**Shear modulus across crystals that contain titanium**

The question is which of 16 crystals that contain titanium has a shear modulus of 200.2 GPa, within 6.0 GPa. I calculated the shear modulus for one candidate at a time, with MACE-MPA-0 in MACE.

From earlier calculations we have the volume per atom for each candidate:

```
candidate	structure	volume per atom (Å³)
TiTaMoC3	P3m1	10.6
ZrTi3Pd4Sn4	P-43m	20.4
Ti2ZnCdO6	R3	11.4
Ti7TaC4	R3m	13.3
HfTi3Nb2N6	P3m1	10.4
HfTi3Si8	Imm2	14.8
ZrHfTi4N6	Cm	10.5
TiTaSi2	Pmc2_1	15.0
Ti5NiPd2Si8	Pm	14.5
ZrTiCo4Si4	C2/m	13.3
TiNi3Si3Ge	Pm	13.4
LuTiSeO6	P312	12.0
Ti5CN4	I4/m	9.6
TiNb	Cmmm	17.6
Sr3HfTi2O9	P-3m1	12.9
TiNi2Pt2Mo	Cm	14.0
```

Among crystals that contain titanium, a larger volume per atom mostly goes with a lower shear modulus. That is what earlier results show. It guided my choice here.

1. The first candidate is TiNi3Si3Ge. Its shear modulus comes out as 48.7 GPa.
2. The value is too low. Next came Ti5CN4, with a smaller volume per atom of 9.6 Å³. That gives 196.2 GPa.

So this is the crystal that meets 200.2 GPa.